Among 14 crystals that contain sodium, I look for one with a density of 6.209 g/cm³, within 0.200 g/cm³, calculating one candidate at a time with r2SCAN in the unnamed code. The mean atomic mass is known for all candidates, as listed below.

| candidate | structure | mean atomic mass (u) |
|---|---|---|
| Na3SbSe4 | I-43m | 63 |
| NaSn2As2 | C2/m | 82 |
| NaBiO2 | C2/c | 66 |
| Na3ClF2 | C2/m | 24 |
| NaLaZr2O6 | P4/mmm | 44 |
| Na6AgAuO4 | Cmmm | 42 |
| Na3ClF2 | Immm | 24 |
| NaLiSe2 | P6_3/mmc | 47 |
| Na2CdSi | F-43m | 47 |
| KNa2SbS4 | I-42m | 42 |
| NaSbTe2 | P4/mmm | 100 |
| KNaTaAsO6 | F-43m | 41 |
| Na4ZnHg3As4 | I-42m | 88 |
| Na2AgAuTeSe | Pmm2 | 93 |

Earlier results for crystals that contain sodium show that those with a higher mean atomic mass mostly have a higher density, and I use that to guide the choice. The first candidate is NaSn2As2, with a density of 5.237 g/cm³. Too low, so I move to a higher mean atomic mass. Na2AgAuTeSe has 93 u and comes out at 6.569 g/cm³. The linear estimate from the last two results points to a mean atomic mass of about 90 u. Na4ZnHg3As4 is nearest among those left, with 88 u, and comes out at 6.369 g/cm³. Na4ZnHg3As4 comes out at 6.369 g/cm³, close enough to 6.209 g/cm³, after three runs.